Finding the pressure that gives ZnCdSeS (Pmm2) the wanted volume per atom

The goal is a volume per atom of 23.550 Å³ for ZnCdSeS (Pmm2), with a tolerance of 0.030 Å³, and the setting we vary is the pressure. Each run is a PET-MAD-S 1.6 calculation in UPET. The set of possible runs is limited to 0, 0.5, 1 and 1.5 GPa.

So first we try 0.5 GPa. That gives 23.723 Å³.

The current value is too high. It is known that pressure lowers the volume per atom. Following that, the next setting is 1 GPa, with a result of 23.537 Å³. This is close enough to the target of 23.550 Å³, and we can stop.